Which of 10 crystals of space group Pmm2 has a maximum zone-centre phonon frequency without LO shift of 733.2 cm⁻¹, within 10.0 cm⁻¹? Candidates are calculated one by one, using PBE in Quantum ESPRESSO 7.5. For guidance, the mean atomic mass of each candidate, already known, is tabulated below.

| candidate | mean atomic mass (u) |
|---|---|
| BaPbPI | 125.6 |
| MgZnSeS | 50.2 |
| WMoN2 | 77.0 |
| GaAl3N4 | 25.8 |
| Mg2Zn2Te3Se | 80.1 |
| Mg2Cd2TeSe3 | 79.7 |
| GaInSbP | 84.3 |
| SrPbPI | 113.2 |
| CaPbPI | 101.3 |
| InBAsP | 57.9 |

Earlier results for crystals of space group Pmm2 show that those with a higher mean atomic mass mostly have a lower maximum zone-centre phonon frequency without LO shift. This guides the choice of candidates.

1. The first candidate is GaInSbP, with a maximum zone-centre phonon frequency without LO shift of 289.1 cm⁻¹.
2. This is below the target, so a crystal with a lower mean atomic mass was chosen next: MgZnSeS, whose mean atomic mass is 50.2 u. It gives 331.2 cm⁻¹.
3. Next comes GaAl3N4, chosen for its lower mean atomic mass of 25.8 u because the last result was too low, and it yields 732.7 cm⁻¹.

That identifies the crystal sought. The search is complete after three runs.